Target: a volume per atom of 15.53 Å³, within 0.20 Å³. Candidates: 10 crystals of space group F-43m that contain platinum. Method: EAM in LAMMPS 22 Jul 2025, one candidate per run. The following table lists the candidates with their mean atomic masses, which are known beforehand.

```
candidate  mean atomic mass (u)
NiCu2Pt                      95
TiPt4Mo                     154
AlCuAgPt                     98
TiAlPt4                     143
TaAlCuPt                    117
TiAlCuPt                     83
FePd2Pt                     116
TiCoPtMo                     99
FeNi2Pt                      92
TiCu4Pt                      83
```

In earlier results for crystals of space group F-43m that contain platinum, mean atomic mass and volume per atom mostly increase together. Candidates are chosen accordingly. The search starts with TiAlPt4, which gives 16.34 Å³. Too high. Moving to a lower mean atomic mass, the next run is TaAlCuPt (mean atomic mass 117 u), with a result of 15.55 Å³. This crystal is the one sought, and the search ends.